Which of 12 crystals of space group Pmm2 that contain tungsten has a maximum zone-centre phonon frequency without LO shift of 370 cm⁻¹, within 20 cm⁻¹? To answer this, we calculate the maximum zone-centre phonon frequency without LO shift of one candidate after another with PET-OMat-S in UPET. For all candidates, the mean atomic mass is known in advance. The values are as follows.

| candidate | mean atomic mass (u) |
|---|---|
| NbPtIrW5 | 174.93 |
| ZrWMo2Si4 | 72.41 |
| TaWMo2P4 | 85.07 |
| TaWCN | 97.70 |
| VWC2 | 64.70 |
| Hf3W5N8 | 97.92 |
| HfW2SiO10 | 52.45 |
| HfNbW2Si4 | 93.93 |
| Al3Ru2W3 | 104.33 |
| NiW | 121.27 |
| ZrTiW2Si4 | 77.39 |
| TiTaW2Si4 | 88.60 |

For crystals of space group Pmm2 that contain tungsten, earlier results indicate that the maximum zone-centre phonon frequency without LO shift is mostly lower where the mean atomic mass is higher. The choice of candidate is guided accordingly. The first candidate is TaWCN. Its maximum zone-centre phonon frequency without LO shift comes out as 690 cm⁻¹. The result exceeds the target. We therefore turn to NiW, whose mean atomic mass is higher at 121.27 u, and obtain 239 cm⁻¹. A linear estimate from the last two results places the target near a mean atomic mass of 114.42 u. The closest remaining candidate is Al3Ru2W3, with 104.33 u. It yields 370 cm⁻¹. This meets the requirement, and the search is complete after three runs.